To find the uniaxial strain along z at which CdGa2Se4 (I-4) has a volume per atom of 26.91 Å³, within 0.04 Å³, a series of PBE calculations was run in the unnamed code. Only the settings -3, -2.25, -1.5, -0.75 and 0 % were available for the runs.

We start at 0 %, where the calculation yields 27.00 Å³. At this point the result is too high. It is known that stretching a crystal usually gives it more volume. This points the search toward -1.5 %, where the value is 26.60 Å³. Since the results at -1.5 % and 0 % bracket the target, -0.75 % is tried next and yields 26.80 Å³. Both neighbouring settings, -0.75 % and 0 %, miss the tolerance, although the target of 26.91 Å³ lies between their results. The search therefore reports 0 % as the closest, with 27.00 Å³. Interpolating linearly between the two results gives an estimate of about -0.34 %.

Each run mentioned above appears in the table that follows, in the order in which it was performed.

```json
[
  {"strain (%)": 0, "volume per atom (Å³)": 27.00},
  {"strain (%)": -1.5, "volume per atom (Å³)": 26.60},
  {"strain (%)": -0.75, "volume per atom (Å³)": 26.80}
]
```